For Al2O3 (R-3c), we want to find the pressure at which the lattice parameter a comes to 4.708 Å, within 0.002 Å. We answer this with calculations using rigid-ion Morse in LAMMPS. Only the following settings are open to us for calculations: 0, 1.5, 3 and 6 GPa. Any answer must come from one of these.

The search starts at 0 GPa, where the result is 4.711 Å. At this point the result is too high. Here a basic fact helps us: pressure usually shortens the lattice parameters. Following it, we choose 3 GPa for the next run and obtain 4.695 Å. The results at 0 GPa and 3 GPa lie on either side of the target. A setting between them, 1.5 GPa, is the natural next choice. It gives 4.703 Å. Between 0 GPa and 1.5 GPa there is no further setting to try, and the target of 4.708 Å falls between their results. Since neither lies within the tolerance, no setting matches. Of the two, 0 GPa comes closest, giving 4.711 Å. Joining the two results by a straight line, we would reach the target at about 0.6 GPa.

The table below lists every run described above, in the order in which it was made.

| pressure (GPa) | a (Å) |
|---|---|
| 0 | 4.711 |
| 3 | 4.695 |
| 1.5 | 4.703 |